Selecting one of the crystals of space group Imm2 by its mean nearest-neighbour distance

Goal: among 13 crystals of space group Imm2, find one with a mean nearest-neighbour distance of 2.55 Å within 0.02 Å. The mean nearest-neighbour distance is computed with LDA in SIESTA 5.4.2 for one candidate after another.

I start from the mean atomic mass, which is available for all candidates:

\begin{tabular}{lr}
\hline
candidate & mean atomic mass (u) \\
\hline
Cu2GeTe3 & 97.09 \\
Li2GeTe3 & 78.22 \\
NbMo3S8 & 53.10 \\
GaIn2As2P & 80.03 \\
CdHg4Te5 & 155.28 \\
Mg3Se2S & 43.82 \\
ZrHf2TiO8 & 52.01 \\
GeC & 42.32 \\
HfIn2Cu2SnO8 & 55.85 \\
TaNbN2 & 75.47 \\
V2SeS & 53.23 \\
Zn3SeS2 & 56.54 \\
W3MoS8 & 75.33 \\
\hline
\end{tabular}

For crystals of space group Imm2, earlier results link a higher mean atomic mass to a larger mean nearest-neighbour distance in most cases. That guided which candidate I took. Starting with CdHg4Te5, I obtain a mean nearest-neighbour distance of 2.79 Å. The value lies above the target, which points to a lower mean atomic mass. The next candidate is GaIn2As2P, with 80.03 u, and it yields 2.47 Å. Linear estimate from the last two results: a mean atomic mass of about 98.84 u. Nearest remaining candidate: Cu2GeTe3, with 97.09 u. Result: 2.55 Å. This is the crystal I was looking for, so the search ends here.